We search among 13 tin vacancies for one with a defect formation energy of 1.678 eV within 0.200 eV, computing one candidate after the other with PBE in the unnamed plane-wave code. We start from the outward shift of the neighbours of the candidates, which earlier calculations provide and the following table shows.

| candidate | crystal structure | defect | mean outward shift of neighbours (Å) |
|---|---|---|---|
| SnPS3 | Pc | Sn vacancy (9-fold site), cell of 39 atoms | 0.1 |
| AuPdSn8 | C222 | Sn vacancy (site 1 of 2), cell of 29 atoms | 0.1 |
| SiGe4Sn3 | Cm | Sn vacancy (site 2 of 3), cell of 31 atoms | -0.3 |
| Si4Ge3Sn | P3m1 | Sn vacancy, cell of 31 atoms | -0.5 |
| Mg2Sn2As3 | R3m | Sn vacancy (3-fold site), cell of 27 atoms | -0.2 |
| ZrSnC2 | P3m1 | Sn vacancy (site 3 of 4), cell of 47 atoms | 1.5 |
| Co3Ag3Sn2 | R-3m | Sn vacancy, cell of 31 atoms | 0.0 |
| Si2Ge5Sn | P3m1 | Sn vacancy, cell of 31 atoms | -0.5 |
| Zr5CuSn3 | P6_3/mcm | Sn vacancy, cell of 35 atoms | -0.1 |
| Si2GeSn | R3m | Sn vacancy, cell of 51 atoms | -0.5 |
| TiPtSn | half-Heusler | Sn vacancy, cell of 23 atoms | 0.0 |
| ZrPdSn | half-Heusler | Sn vacancy, cell of 23 atoms | 0.0 |
| Zn2GeSnO6 | R3 | Sn vacancy, cell of 39 atoms | 0.1 |

For tin vacancies, earlier results link a larger outward shift of the neighbours mostly to a higher defect formation energy. We pick candidates with this in mind. We start with the Sn vacancy in Zr5CuSn3, which gives 3.812 eV. We need a smaller outward shift of the neighbours and take the Sn vacancy in Si4Ge3Sn, with -0.5 Å. It returns 1.334 eV. We need a larger outward shift of the neighbours and take the Sn vacancy in SiGe4Sn3, with -0.3 Å. It returns 1.708 eV. This meets the target 1.678 eV, so this crystal is the one we look for. The search ends after three runs.